**Target electron affinity among films with (001) faces**

Which of 11 films with (001) faces has an electron affinity of 1.77 eV, within 0.10 eV? Candidates were calculated one at a time with rev-vdW-DF2 in CP2K. Each candidate's band gap, known from previous calculations, is shown in the table below.

```
candidate       crystal structure                     film  band gap (eV)
Sr2PdO3(001)                 Immm                   12.7 Å          0.277
SnSe(001)                       –  12 Å, Se at the surface          0.587
SiGe4(001)                   C2/m          8.5 Å, H-capped          1.328
PbS(001)                        –  12 Å, Pb at the surface          1.276
CdPbS2(001)                     –  12 Å, Cd at the surface          0.258
Rb2CaH3F(001)                   –   15 Å, F at the surface          2.775
Sn2SeS(001)                     –   12 Å, S at the surface          0.791
ScN(001)                rock salt                    6.8 Å          0.160
PbSnS2(001)                     –  12 Å, Sn at the surface          1.154
Rb2CaH4(001)                    –   15 Å, H at the surface          3.245
Rb2CaH3Br(001)                  –  15 Å, Br at the surface          3.672
```

The choice was guided by earlier results for films with (001) faces, in which a larger band gap mostly went with a smaller electron affinity.

SnSe(001) came first and gave an electron affinity of 3.69 eV.

The result was too high. Next came Rb2CaH4(001), with a larger band gap of 3.245 eV, which gave 0.85 eV.

Drawing a straight line through the last two results gave a band gap of about 2.384 eV. Rb2CaH3F(001), at 2.775 eV, was closest among those left and gave 0.99 eV.

This was too low, so a crystal with a smaller band gap came next: SiGe4(001), whose band gap was 1.328 eV. It gave 3.23 eV.

No untried candidate was found with a band gap between 1.328 eV and 2.775 eV, the range in which the results and the search rule placed the wanted crystal. The nearest value recorded was 0.99 eV, for Rb2CaH3F(001). The search was closed at that point.